Which strain along a shortest lattice vector under uniaxial stress brings Sb2S3 (single layer) to the set minimum direct gap

This search looks for the strain along a shortest lattice vector under uniaxial stress that brings the minimum direct gap of Sb2S3 (single layer) to 0.951 eV, within 0.005 eV, using PBEsol in Quantum ESPRESSO. Possible settings: 0, +1.2, +2.4 and +4.8 % only.

At +1.2 % the result is 0.942 eV. The result lies below the target, so a second run at 0 % is needed to find the direction. It gives 0.954 eV. Close enough to 0.951 eV, and the search stops here. Between the runs, exactly 0.951 eV corresponds to about +0.30 %.